For GaCuS2 (I-42d), the thickness of a film with (110) faces is to be found at which the mean nearest-neighbour distance equals 2.254 Å within 0.001 Å. To this end, a series of calculations is performed in GPAW 26.7.0 with r2SCAN. Runs were possible at 5.6, 7.5, 9.4 and 11.3 Å only, and the discussion below is confined to these settings.

As a starting point, the calculation at 7.5 Å gives 2.241 Å. Because the value is too low and one run does not show which way to move, a second setting, 11.3 Å, is tried. The result there is 2.262 Å. The results at 7.5 Å and 11.3 Å lie on either side of the target. Accordingly, 9.4 Å is calculated next, giving 2.254 Å. With this result, the target of 2.254 Å is met within the tolerance, and the search concludes after three runs.